My goal was to find, among 12 crystals that contain titanium, one whose volume per atom comes to 11.1 Å³ within 0.2 Å³. I ran PBE calculations in VASP 6.6.1 for one candidate at a time. Here are the candidates with their mean atomic mass, which I had beforehand:

<table>
<tr><th>candidate</th><th>structure</th><th>mean atomic mass (u)</th></tr>
<tr><td>TiWGe2</td><td>Pmm2</td><td>94.24</td></tr>
<tr><td>SrTiBePb2</td><td>P4/nmm</td><td>111.78</td></tr>
<tr><td>Sc5TiN6</td><td>P-3m1</td><td>29.72</td></tr>
<tr><td>Ti2Co3Rh3</td><td>P-4m2</td><td>72.66</td></tr>
<tr><td>TiMo2</td><td>I4/mmm</td><td>79.92</td></tr>
<tr><td>NaTi2O3</td><td>P-3m1</td><td>27.79</td></tr>
<tr><td>TiNbSi2</td><td>Immm</td><td>49.24</td></tr>
<tr><td>HfTiSiGe</td><td>Pmm2</td><td>81.77</td></tr>
<tr><td>Hf3TiO8</td><td>C2/m</td><td>59.28</td></tr>
<tr><td>Ti3Fe4RuC2</td><td>P4/mbm</td><td>49.21</td></tr>
<tr><td>Hf3TiO8</td><td>C222</td><td>59.28</td></tr>
<tr><td>Ti2Si3Ge</td><td>C2</td><td>42.10</td></tr>
</table>

For crystals that contain titanium, previous results suggest that a higher mean atomic mass tends to mean a larger volume per atom, and I picked candidates accordingly.

1. The first candidate was NaTi2O3. Its volume per atom is 10.5 Å³.
2. Too low. Next I took Sc5TiN6, whose mean atomic mass is higher (29.72 u), and got 11.1 Å³.

That makes this the crystal I was after, matching 11.1 Å³ closely enough.